We determine, with r2SCAN calculations in GPAW, the pressure that brings the volume per atom of InBr (Cmcm) to 27.7 Å³ within 0.2 Å³. Calculations are available only at 0, 1.5, 3 and 4.5 GPa.

We start at 1.5 GPa, which gives 30.1 Å³. So far the value is too high. The next setting, 3 GPa, is chosen on the side indicated by the fact that pressure lowers the volume per atom, and it gives 28.7 Å³. A straight line through the two latest runs meets the target at roughly 4.1 GPa. The next run is therefore at 4.5 GPa, the nearest available setting, giving 27.6 Å³. This run is within the tolerance, and the search concludes after three runs.